Out of 12 crystals of space group P6_3/mmc, which one has an elastic constant C13 of 46.0 GPa, within 5.0 GPa? We calculate elastic constant C13 one candidate at a time with MACE-MPA-0 in MACE 0.3.16. Earlier calculations give us the mean nearest-neighbour distance for each candidate, listed here:

\begin{tabular}{lr}
\hline
candidate & mean nearest-neighbour distance (Å) \\
\hline
Zr2InB & 2.5722 \\
GaInS3 & 2.4705 \\
Zr2InSi & 2.7425 \\
Zr3C2 & 2.2766 \\
TiMo3N4 & 2.1641 \\
Cu3Ir & 2.6025 \\
Nb4Al3C6 & 2.1075 \\
Ta3RuC2 & 2.2845 \\
CrB2 & 1.8629 \\
EuPdSb & 2.8962 \\
CuAg2Sn3 & 2.7489 \\
PdRuGe & 2.5478 \\
\hline
\end{tabular}

In crystals of space group P6_3/mmc, the trend from earlier results is that the elastic constant C13 is mostly lower where the mean nearest-neighbour distance is larger. We'll let that guide the choice.

We start with Ta3RuC2, and its elastic constant C13 comes out at 171.4 GPa. Too high. Next is EuPdSb, whose mean nearest-neighbour distance is larger at 2.8962 Å, and it gives 46.0 GPa. That matches the target of 46.0 GPa within the tolerance, so this crystal is the one we wanted.